Which of the 12 crystals that contain tin has a mean nearest-neighbour distance of 2.14 Å, within 0.04 Å? To answer this, candidates were calculated one after another with PBEsol in the unnamed plane-wave code.

The mean atomic mass, which is already known for every candidate, is listed below.

| candidate | structure | mean atomic mass (u) |
|---|---|---|
| PtSn4 | Ccce | 134.0 |
| ZrSn3Se8 | R-3m | 89.9 |
| Ru2SnPb3O9 | P4/mmm | 72.4 |
| Si3Sn | P2_1/m | 50.7 |
| SnSbCl | P3m1 | 92.0 |
| Sr2TiSnO6 | P4/mmm | 43.8 |
| Sn2SeS3 | C2 | 68.8 |
| CoAuSn8 | C222 | 120.6 |
| MoSnO5 | Pmc2_1 | 42.1 |
| HgSnPb2Te4 | P2/m | 155.5 |
| Ge2Sn3 | R-3m | 100.3 |
| Lu5Sn3 | P6_3/mcm | 153.9 |

Among crystals that contain tin, earlier results show that a higher mean atomic mass generally goes with a larger mean nearest-neighbour distance. This trend guided the choice of candidates. The initial candidate was MoSnO5, whose mean nearest-neighbour distance came out at 1.84 Å. Since the value was too low, Sn2SeS3 was calculated next, its mean atomic mass of 68.8 u being higher. The result was 2.44 Å. Linear estimation from the two most recent results points to a mean atomic mass of about 55.5 u. Among the remaining crystals, Si3Sn, with 50.7 u, is closest and gave 2.42 Å. With the result above the target, the search moved to Sr2TiSnO6, whose mean atomic mass is lower at 43.8 u, and obtained 2.13 Å. This crystal thus satisfies the target of 2.14 Å and concludes the search.